### Which strain along [010] under uniaxial stress gives AlCuAgPt (Pmmm) the wanted mean nearest-neighbour distance

At which strain along [010] under uniaxial stress does AlCuAgPt (Pmmm) have a mean nearest-neighbour distance of 2.6520 Å, within 0.0005 Å? The calculations below, done with optB88-vdW in VASP, answer this. The setup allows runs at -1.6, -0.8, 0, +0.8 and +1.6 % and at no other settings.

At 0 %, the first run gives 2.6576 Å.

The value so far is too high. Since stretching a crystal usually moves its atoms apart, the next run was -1.6 %, which gave 2.6523 Å. That is close enough to 2.6520 Å, so no further runs are needed.